Effective electron mass across crystals that contain boron

Goal: find, among 12 crystals that contain boron, a crystal whose effective electron mass is 0.237 mₑ within 0.020 mₑ. Calculations use PBE+D3(BJ) in CP2K, one candidate at a time. No relaxation was part of these runs. The structures had already been relaxed with PBEsol.

Known band gaps of the candidates, taken from earlier calculations:

```
candidate    structure  band gap (eV)
AlB2N3           I-4m2          3.196
GaBTeO2             Cc          1.040
AlGaB2N4            Cm          4.015
GaBSeO2           Ima2          0.884
Ga3BP4           P-43m          1.189
BP         zinc blende          1.357
GaBSO2            Ima2          1.602
GaBP2            P-4m2          0.369
NaLiB2F8          Amm2          8.201
BPO4               I-4          7.407
Al3InB2N6           P1          3.255
B2SbP              R3m          0.389
```

Within crystals that contain boron, earlier results mostly pair a larger band gap with a larger effective electron mass. The selection follows this.

The search starts with AlB2N3, whose effective electron mass comes out at 0.435 mₑ.

Above target, so the next pick is GaBP2, whose band gap, 0.369 eV, is smaller. Result: 0.251 mₑ.

This is the crystal we were looking for, so the search stops here.